The question was which of 11 niobium vacancies in crystals that contain nitrogen had a defect formation energy of 3.42 eV, within 0.09 eV. The defect formation energy was calculated for one candidate at a time with PBE in Quantum ESPRESSO 7.5. Earlier calculations had given the outward shift of the neighbours for each candidate, listed in the table below.

\begin{tabular}{lrrr}
\hline
candidate & crystal structure & defect & mean outward shift of neighbours (Å) \\
\hline
NbV2N3 & P-6m2 & Nb vacancy, cell of 23 atoms & 0.059 \\
Nb2N & P-31m & Nb vacancy, cell of 26 atoms & 0.046 \\
HfTi2NbN4 & P3m1 & Nb vacancy, cell of 31 atoms & 0.070 \\
TiNb2Mo2N5 & P3m1 & Nb vacancy (site 1 of 2), cell of 39 atoms & 0.085 \\
HfNbN2 & P-6m2 & Nb vacancy, cell of 35 atoms & 0.111 \\
Ti2NbN3 & Immm & Nb vacancy, cell of 29 atoms & 0.023 \\
Nb2VCN2 & I4/mmm & Nb vacancy, cell of 29 atoms & 0.011 \\
Ti2NbCN2 & P3m1 & Nb vacancy, cell of 23 atoms & 0.037 \\
Nb4CN3 & Cm & Nb vacancy (next to 3 C and 3 N), cell of 23 atoms & 0.140 \\
TaNb2N3 & P-6m2 & Nb vacancy, cell of 23 atoms & 0.087 \\
TiNbCN & R3m & Nb vacancy, cell of 27 atoms & 0.041 \\
\hline
\end{tabular}

The search was guided by a trend seen earlier for niobium vacancies in crystals that contain nitrogen: where the outward shift of the neighbours was larger, the defect formation energy was mostly higher as well.

The Nb vacancy in Nb2VCN2 was calculated first. Its defect formation energy was 1.22 eV. The value lay below the target, so the Nb vacancy in TaNb2N3, with a larger outward shift of the neighbours (0.087 Å), followed. It gave 3.69 eV. Drawing a straight line through the previous two results pointed to an outward shift of the neighbours of about 0.079 Å. Among those left, the Nb vacancy in TiNb2Mo2N5 (0.085 Å) was closest. Its result was 2.62 eV. The search stopped at this point. Its guiding rule, applied to the results obtained so far, pointed to an outward shift of the neighbours between 0.085 Å and 0.087 Å. No untried candidate had an outward shift of the neighbours in that interval. The nearest value found was 3.69 eV, for the Nb vacancy in TaNb2N3.